Which of the bismuth-doped crystals that contain selenium meets the change in volume per atom requirement

The task is to find which of 11 bismuth-doped crystals that contain selenium has a change in volume per atom of 1.27 %, within 0.10 %. We calculate the change in volume per atom one candidate at a time with LDA in CP2K.

Earlier calculations give the distance to the site's neighbours of each candidate, as listed below.

```json
[
  {"candidate": "TiSn3Se8", "crystal structure": "P-3m1", "defect": "Bi-doped, cell of 36 atoms", "mean distance to neighbours (Å)": 2.82},
  {"candidate": "Pb4Se3S", "crystal structure": "R-3m", "defect": "Bi-doped, cell of 32 atoms", "mean distance to neighbours (Å)": 3.05},
  {"candidate": "Sb4Te3Se3", "crystal structure": "P1", "defect": "Bi-doped, cell of 30 atoms", "mean distance to neighbours (Å)": 3.07},
  {"candidate": "MgSc2Se4", "crystal structure": "I4_1/amd", "defect": "Bi-doped, cell of 28 atoms", "mean distance to neighbours (Å)": 2.74},
  {"candidate": "MoSnSe4", "crystal structure": "P-6m2", "defect": "Bi-doped, cell of 24 atoms", "mean distance to neighbours (Å)": 2.81},
  {"candidate": "Se", "crystal structure": "P3_121", "defect": "Bi-doped, cell of 27 atoms", "mean distance to neighbours (Å)": 2.73},
  {"candidate": "Sn3TeSe2", "crystal structure": "P-3m1", "defect": "Bi-doped, cell of 24 atoms", "mean distance to neighbours (Å)": 3.06},
  {"candidate": "TiMoTe2Se2", "crystal structure": "P3m1", "defect": "Bi-doped, cell of 24 atoms", "mean distance to neighbours (Å)": 2.86},
  {"candidate": "Pb2SeS", "crystal structure": "R-3m", "defect": "Bi-doped, cell of 28 atoms", "mean distance to neighbours (Å)": 2.90},
  {"candidate": "SnSb2Te2Se2", "crystal structure": "R-3m", "defect": "Bi-doped, cell of 28 atoms", "mean distance to neighbours (Å)": 2.94},
  {"candidate": "Sb2TeSe2", "crystal structure": "R3m", "defect": "Bi-doped, +3% biaxial strain in the (0001) plane, cell of 35 atoms", "mean distance to neighbours (Å)": 3.01}
]
```

For bismuth-doped crystals that contain selenium, earlier results link a larger distance to the site's neighbours to a smaller change in volume per atom in most cases, and the search follows this trend.

Starting with Bi-doped Sb2TeSe2, we obtain -0.70 %. That is too low, so the next candidate has a smaller distance to the site's neighbours: Bi-doped MgSc2Se4, at 2.74 Å. It gives 2.52 %. Above target. Next comes Bi-doped Pb2SeS, with a larger distance to the site's neighbours (2.90 Å), and the result is 0.16 %. A straight line through the last two results puts the target at a distance to the site's neighbours of about 2.82 Å. The closest remaining candidate is Bi-doped TiSn3Se8, at 2.82 Å, and it gives 0.67 %. To raise the value, we pick a crystal with a smaller distance to the site's neighbours, Bi-doped MoSnSe4 at 2.81 Å. It gives 1.99 %. The search ends without a match. The results so far and the search rule put the wanted crystal at a distance to the site's neighbours between 2.81 Å and 2.82 Å, but no untried candidate falls in that range. The closest result belongs to Bi-doped TiSn3Se8, at 0.67 %.